Finding a crystal with a chosen formation energy among crystals of space group Pm

Out of 12 crystals of space group Pm, I looked for one with a formation energy of -0.9315 eV/atom, within 0.0300 eV/atom. Each candidate was calculated in turn using PBE+D3(BJ) in VASP 6.6.1. Earlier calculations give the volume per atom for every candidate, as shown in the following table.

| candidate | volume per atom (Å³) |
|---|---|
| W2Mo2SeS7 | 17.609 |
| W4Se7S | 19.569 |
| Ga2Sb2Te5Se | 27.624 |
| ZrV3Te2Se6 | 21.385 |
| WMo3Te2Se3S3 | 19.954 |
| GaInSeS | 25.315 |
| TaMo3Te3Se5 | 21.749 |
| InSb3Te6 | 31.148 |
| HfW3Te3Se5 | 22.276 |
| ScSb3Te5Se | 30.053 |
| W4Te7Se | 24.149 |
| NbMo3Se4S4 | 18.814 |

The choice of candidates was guided by earlier results for crystals of space group Pm, in which a larger volume per atom is mostly accompanied by a higher formation energy.

The first candidate is HfW3Te3Se5, and its formation energy comes out as -0.4781 eV/atom. The value is above the target, so the next candidate has a smaller volume per atom. This is W2Mo2SeS7 (17.609 Å³), which gives -0.9331 eV/atom. This is within the tolerance, so this crystal is the one that was being looked for.